Search among crystals that contain magnesium for a crystal with a specified heat capacity at 300 K

To identify a crystal with a heat capacity at 300 K of 21 J/(K·mol of atoms) (tolerance 1 J/(K·mol of atoms)) among 11 crystals that contain magnesium, PBEsol calculations were run in VASP for one candidate at a time.

Earlier calculations had given the volume per atom of every candidate. These values are collected in the following table.

<table>
<tr><th>candidate</th><th>volume per atom (Å³)</th></tr>
<tr><td>MgZnO2 (I4_1/amd)</td><td>9.548</td></tr>
<tr><td>MgInAg2 (Heusler)</td><td>18.276</td></tr>
<tr><td>Mg2Ge (Pnma)</td><td>19.869</td></tr>
<tr><td>MgAgBi (half-Heusler)</td><td>24.327</td></tr>
<tr><td>Ca2Mg3CdSb4 (Cm)</td><td>27.833</td></tr>
<tr><td>Mg3ScB8 (P6/mmm)</td><td>9.545</td></tr>
<tr><td>CaMg3O4 (Pm-3m)</td><td>10.643</td></tr>
<tr><td>Mg3Bi2 (P-3m1)</td><td>27.547</td></tr>
<tr><td>MgTl (CsCl type)</td><td>23.734</td></tr>
<tr><td>Li4Mg3ZnAs4 (P-43m)</td><td>18.818</td></tr>
<tr><td>KNa3Mg4Sb4 (I4mm)</td><td>28.209</td></tr>
</table>

Among crystals that contain magnesium, earlier results showed that the heat capacity at 300 K was mostly higher where the volume per atom was larger, and candidates were chosen accordingly.

The first candidate was MgTl, for which the heat capacity at 300 K came out as 26 J/(K·mol of atoms).

The value was above the target. A crystal with a smaller volume per atom, CaMg3O4 at 10.643 Å³, was calculated next and yielded 20 J/(K·mol of atoms).

This crystal met the requirement, and the search ended after two runs.